To identify, among 10 crystals of two elements, a crystal with a density of 10.2 g/cm³ to within 0.2 g/cm³, PBE calculations in the unnamed code are carried out for one candidate after another. The table below gives the mean atomic mass of each candidate, which is known in advance.

```
candidate	mean atomic mass (u)
Si2Sn (cubic Laves)	58.3
InAs3 (Fm-3m)	84.9
CaO (P6_3/mmc)	28.0
ZnO (CsCl type)	40.7
Si3P4 (Fd-3m)	29.7
ScCr2 (P6/mmm)	49.6
Cr3Cd (Cu3Au type)	67.1
NiCu4 (P6_3/mmc)	62.6
Si3As (Fm-3m)	39.8
IrS (zinc blende)	112.1
```

Earlier results for crystals of two elements show that those with a higher mean atomic mass mostly have a higher density, and this guides the choice of candidate.

Starting with Cr3Cd, one obtains a density of 8.2 g/cm³.

The next candidate, InAs3, has a higher mean atomic mass, namely 84.9 u, since the last result was too low. Its value is 6.8 g/cm³.

That InAs3 moves the result away from the target indicates that the mean atomic mass is only a partial guide. The search is continued. Being too low, the result points towards a higher mean atomic mass. The choice falls on IrS (112.1 u), which gives 10.2 g/cm³.

This is the crystal that was looked for, and no further candidates need be examined.